At which pressure does the volume per atom of Mn (Fmmm) reach 10.69 Å³, within 0.05 Å³? Calculations with PBE in VASP 6.6.1 are used to find it. Calculations are limited to 0, 5, 10, 15 and 20 GPa.

At 0 GPa, the result is 11.21 Å³. The result so far is too high, and pressure lowers the volume per atom. This points to 10 GPa. Result: 10.69 Å³. At 10 GPa, the result is 10.69 Å³, which meets the target of 10.69 Å³. This took two runs.